## The biaxial strain in the (010) plane at which Cu2Ag3AuSn2 (Pm) reaches a desired volume per atom

At which biaxial strain in the (010) plane does the volume per atom of Cu2Ag3AuSn2 (Pm) reach 17.86 Å³, within 0.03 Å³? Calculations with PET-MAD-S 1.6 in UPET answer this. Each candidate setting must come from this list: -1.5, 0, +1.5 and +3 %.

At 0 %, the calculation returns 17.45 Å³. So far the result is too low, and physics points the way: stretching a crystal usually gives it more volume. The search therefore tries +3 % and obtains 17.86 Å³. The value falls inside the tolerance around the target, which ends the search after two runs.